Among 11 crystals that contain lead, we look for a shear modulus of 16 GPa within 3 GPa. Candidates are run one after another, with MACE-MPA-0 in MACE.

Earlier calculations provide the following values of volume per atom for the candidates.

| candidate | volume per atom (Å³) |
|---|---|
| SrRu2PbO6 (Amm2) | 12.67 |
| Cs4CaPb3Br12 (Im-3m) | 42.44 |
| Ba2RuPbO6 (C2/m) | 15.28 |
| GeSn2Pb3 (Cm) | 36.71 |
| BaHf2PbO6 (P4/mmm) | 14.63 |
| ZnPdRuPb (P4mm) | 16.91 |
| Ba2Zr4SnPbO12 (Amm2) | 15.33 |
| Sr2RuPbO6 (C2/m) | 13.80 |
| Ge3Pb (P-6m2) | 27.77 |
| CsPbCl3 (cubic perovskite) | 38.06 |
| Sr2HfPbO6 (P4/mmm) | 14.89 |

We use a trend from earlier results for crystals that contain lead: where the volume per atom is larger, the shear modulus is mostly lower.

For GeSn2Pb3, the first candidate, the shear modulus is 8 GPa. Below target. Ge3Pb has a smaller volume per atom, 27.77 Å³, and gives 17 GPa. That is the crystal we were after. The search ends.